### Matching a required electron affinity within films with (11-20) faces

The search covers 17 films with (11-20) faces. Electron affinity is calculated successively with LDA in GPAW 26.7.0 until a value within 0.100 eV of 4.186 eV is found. For each candidate, the band gap from earlier calculations is listed below.

| candidate | crystal structure | film | band gap (eV) |
|---|---|---|---|
| RbScO2(11-20) | R-3m | 8.0 Å | 2.4 |
| B2PN(11-20) | R3m | 5.8 Å | 1.0 |
| SnPbTe2(11-20) | R-3m | 8.9 Å | 0.5 |
| In2SbAs(11-20) | R3m | 8.8 Å | 0.7 |
| CdPbTeSe(11-20) | R3m | 6.4 Å | 1.5 |
| LiBSe2(11-20) | P3m1 | 8.8 Å | 1.2 |
| CaHfO2F2(11-20) | R3m | 5.5 Å | 4.4 |
| GeSn(11-20) | R-3m | 6.4 Å, H-capped | 0.8 |
| Ga2InSbAs2(11-20) | P3m1 | 8.4 Å | 0.8 |
| BP(11-20) | wurtzite | 6.3 Å | 1.2 |
| AlGaInAs3(11-20) | P3m1 | 4.1 Å | 1.6 |
| Cs2ICl(11-20) | R-3m | 10.0 Å | 3.6 |
| Zn2SeS(11-20) | P3m1 | 7.7 Å | 2.3 |
| Sn2AsI(11-20) | R-3m | 4.2 Å | 0.7 |
| Si3Ge2C(11-20) | P3m1 | 3.6 Å | 0.6 |
| GaAlAs2(11-20) | R3m | 10.0 Å | 0.7 |
| YScAlN3(11-20) | P3m1 | 6.3 Å | 1.3 |

Earlier results for films with (11-20) faces show that those with a larger band gap mostly have a smaller electron affinity. This guides the choice of candidates.

For GeSn(11-20), the first candidate, the calculation gives 3.993 eV. The value is too low. Si3Ge2C(11-20), whose band gap is smaller at 0.6 eV, is calculated next and gives 4.572 eV. Too high. Next candidate with a larger band gap: In2SbAs(11-20) (0.7 eV), result 4.183 eV. This is the crystal being searched for, and the search ends.